Goal: find the biaxial strain in the (11-20) plane that brings the volume per atom of Mg2Zn3CdO6 (P3m1) to 10.681 Å³ within 0.020 Å³, using PBE calculations in VASP 6.6.1. For this check, calculations are possible at -1, 0, +1 and +2 % only, and I cannot add intermediate settings.

My first setting was 0 %, which gives 10.546 Å³. It is known that stretching a crystal usually gives it more volume. The value I have is too low, so I stepped to +1 % on the appropriate side and obtained 10.675 Å³. The result is within tolerance of the target, so no further runs are needed. Total: two runs.